For ZnO (wurtzite), I searched for the biaxial strain in the plane normal to [001] that gives a volume per atom of 11.51 Å³ within 0.01 Å³, using calculations with LDA in the unnamed code. Runs were possible only at 0, +0.6, +1.2, +1.8 and +2.4 %, so I had to choose from these values.

I began with a run at 0 %, which gave 11.33 Å³. Because stretching a crystal usually gives it more volume, and my value was too low, I tried +1.2 % next and obtained 11.46 Å³. A straight line through the last two runs reaches the target at about +1.66 %. The nearest setting I could use was +1.8 %, and it gave 11.52 Å³. Since this lies within the tolerance, I took it as the final result and stopped.